Finding the share of Mg replaced by Cd that gives CaMg2Sb2 (P-3m1) the density I want

The question is at which share of Mg replaced by Cd the density of CaMg2Sb2 (P-3m1) reaches 4.48 g/cm³, within 0.10 g/cm³, and PBEsol calculations in GPAW 26.7.0 are used to find it. The choice is restricted to 0, 25, 50, 75 and 100 %, since those are the only settings at which runs can be made.

The search begins at 0 %, which gives 3.98 g/cm³. The first run used the setting at the very end of the range, and its result was too low, so the search continued with the settings on the only side left, beginning with 50 %. It gave 5.05 g/cm³.

From a straight line through the last two runs, the target should be met at around 23 %. The closest setting is 25 %, and it gives 4.52 g/cm³. This is close enough to the target of 4.48 g/cm³, and the search ends after three runs.